This entry records a search among 11 crystals that contain phosphorus for one with a band gap of 0.56 eV, to within 0.04 eV. Candidates are calculated one after another using LDA in SIESTA. Structural relaxation was carried out separately, with PBEsol, before the present calculations.

As a guide, the mean atomic mass of each candidate is tabulated below.

```
candidate          mean atomic mass (u)
ZnBeGeSnP4 (I-4)                   48.7
ZrCuSiP (P4/nmm)                   53.5
ZnSnP2 (I-42d)                     61.5
AlB3P2N2 (P3m1)                    18.7
CaCr2AsP (I4mm)                    50.0
TaNbP2 (Pmm2)                      84.0
In4Sb3P (Pmm2)                    106.9
Al6SbAsP4 (Cm)                     40.2
Ca3Li3SbAsP (P-6)                  41.0
AlGaInBP4 (Cm)                     43.3
BaSrHgP2 (P3m1)                    97.5
```

Among crystals that contain phosphorus, a higher mean atomic mass has in earlier results mostly gone with a smaller band gap, and the selection is made accordingly. The first calculation, for ZnBeGeSnP4, yielded 1.01 eV. Too high. Following the rule of thumb, TaNbP2 was chosen next for its higher mean atomic mass of 84.0 u, and it gave 0.00 eV. Drawing a straight line through the previous two results pointed to a mean atomic mass of about 64.4 u. Among those left, ZnSnP2 (61.5 u) was closest. Its result was 0.86 eV. After three runs, no crystal meeting the condition has been found. The results and the search rule together place the mean atomic mass of the wanted crystal between 61.5 u and 84.0 u, a range that no remaining candidate occupies. Nearest to the target of 0.56 eV was ZnSnP2, with 0.86 eV.